To find the pressure at which the mean nearest-neighbour distance of SrHfSnPbO6 (Pmmm) comes to 2.219 Å, give or take 0.003 Å, I did a series of PBE runs in the unnamed plane-wave code. Runs are possible at 0, 3, 6, 9 and 12 GPa and at no other settings.

First run: 0 GPa, result 2.233 Å. The result so far is too high. Since pressure usually brings the atoms closer together, I moved to 3 GPa, which gives 2.218 Å. That is within the tolerance, so the search ends here.